Searching over pressure for a target change in volume per atom in PbAs2O6 (P-31m)

The task is to find the pressure at which PbAs2O6 (P-31m) has a change in volume per atom of −5.990 %. A result within 0.300 % counts. We use PET-OMat-S in UPET 0.3.1. Keep in mind that we cannot pick any setting we like. Runs exist for 2.5, 5, 7.5 and 10 GPa and nothing else.

First try: 5 GPa. This gives −4.129 %. The result lies above the target. One run gives no direction, so we test 10 GPa. That gives −7.567 %. Fit a straight line to the last two points. The target falls at roughly 7.7 GPa. So we run at 7.5 GPa, the nearest setting. We get −5.904 %. The result lies within the tolerance. The search is over after three runs.